Task: find the pressure that gives BiO2 (P4_2/mnm) a density of 8.904 g/cm³, within 0.020 g/cm³. The answer comes from PBEsol calculations done in Quantum ESPRESSO 7.5. The available settings are 0, 2, 4 and 8 GPa, and no others can be run.

The first run, at 0 GPa, gives 8.661 g/cm³. The current result is too low, and pressure raises the density. The search therefore continues with 4 GPa, which gives 8.914 g/cm³.

That meets the target within the tolerance, so the search finishes with two runs. Interpolated between the runs, 8.904 g/cm³ itself lies at about 3.84 GPa.